## Screening crystals of space group I4_1/a by Debye temperature

Our aim is a crystal with a Debye temperature of 208.8 K, within 10.0 K, among 14 crystals of space group I4_1/a. We calculate candidates one after the other with PET-OMAD-S in UPET. For each candidate, the mean nearest-neighbour distance is already known from earlier calculations:

```
candidate	mean nearest-neighbour distance (Å)
CaMoSe4	2.433
WPbO4	1.930
WPbS4	2.325
BiPO4	1.704
KTcO4	1.897
BaWO4	1.948
CaMoS4	2.308
WPbSe4	2.446
HfGeO4	1.836
SrMoS4	2.327
BaMoO4	1.934
SnSiO4	1.735
SrWSe4	2.458
NaReO4	1.866
```

Among crystals of space group I4_1/a, a larger mean nearest-neighbour distance mostly goes with a lower Debye temperature, according to earlier results. The search uses this to pick candidates.

The search begins with CaMoSe4. Its Debye temperature is 172.6 K. Too low. We therefore turn to SrMoS4, whose mean nearest-neighbour distance is smaller at 2.327 Å, and obtain 209.3 K. With this result the crystal matches 208.8 K, and the search stops after two runs.